### Screening crystals of space group I4/mmm by longitudinal speed of sound

The question here is which of 9 crystals of space group I4/mmm has a longitudinal speed of sound of 7.9 km/s, within 0.2 km/s. The longitudinal speed of sound is calculated one candidate at a time with PET-OMat-S in UPET.

The table below lists the mean nearest-neighbour distance of each candidate, taken from earlier calculations.

```
candidate   mean nearest-neighbour distance (Å)
ThAl8Ni4                                 2.6071
ZrBe12                                   2.1846
Zr4CN3                                   2.3010
Ti2NbN3                                  2.1119
YSc4N5                                   2.2323
Hf4CN3                                   2.2681
MnFeNi4Pt2                               2.6042
CoNi2Cu2                                 2.4736
Ti4CN3                                   2.1197
```

For crystals of space group I4/mmm, previous calculations suggest that a larger mean nearest-neighbour distance usually goes together with a smaller value of the longitudinal speed of sound. The search made use of this trend.

Starting with Ti2NbN3, the longitudinal speed of sound comes out as 8.5 km/s.

This is too high, so the next candidate has a larger mean nearest-neighbour distance: ZrBe12, with 2.1846 Å. It gives 10.0 km/s.

The result for ZrBe12 does not follow the rule of thumb and lies further from the target. This means that other things besides the mean nearest-neighbour distance play a part, and the search goes on. Since the result is above the target, a crystal with a larger mean nearest-neighbour distance is chosen next. This is CoNi2Cu2, whose mean nearest-neighbour distance is 2.4736 Å, and it gives 5.5 km/s.

The last two results give a straight line. The target lies at a mean nearest-neighbour distance of about 2.3195 Å. Of the candidates left, Zr4CN3 is closest (2.3010 Å). It gives 7.8 km/s.

Zr4CN3 meets the target with 7.8 km/s, after four runs.